A step-by-step search among crystals of three elements for a target density

The target is a density of 9.9 g/cm³, with a tolerance of 0.2 g/cm³. There are 12 crystals of three elements to choose from. We calculate them one at a time, with r2SCAN+SOC in the unnamed plane-wave code.

Here are the candidates with their mean atomic mass. These values are known in advance.

| candidate | structure | mean atomic mass (u) |
|---|---|---|
| Na2MgHg | P6_3/mmc | 67.72 |
| ZrTa3Si2 | Fmm2 | 115.04 |
| TiTaC2 | P-6m2 | 63.21 |
| Cd2SnO4 | Pbam | 58.22 |
| LaIrGe | I4_1md | 134.59 |
| PtTeSe | P3m1 | 133.88 |
| Hf2TaN | Cmmm | 137.98 |
| Zn3GaN | Pm-3m | 55.97 |
| TaNbSi | Fmmm | 100.65 |
| ZrTiN2 | P-6m2 | 41.78 |
| InBiS2 | P-6m2 | 96.98 |
| Ti2AlRu | P3m1 | 55.95 |

We can use earlier results for crystals of three elements. In these, a higher mean atomic mass usually comes with a higher density. So the mean atomic mass helps us choose. Our first choice is TiTaC2. For it we obtain 8.4 g/cm³. This result is too low. So we pick a crystal with a higher mean atomic mass. We choose Na2MgHg, whose mean atomic mass is 67.72 u. It gives 4.3 g/cm³. With Na2MgHg, we got further from the target. The rule of thumb did not work here. Other things besides the mean atomic mass matter. The search goes on. A higher mean atomic mass should raise the result. Candidate LaIrGe (134.59 u) gives 9.9 g/cm³. Here we have found the crystal we were looking for. No more candidates need checking.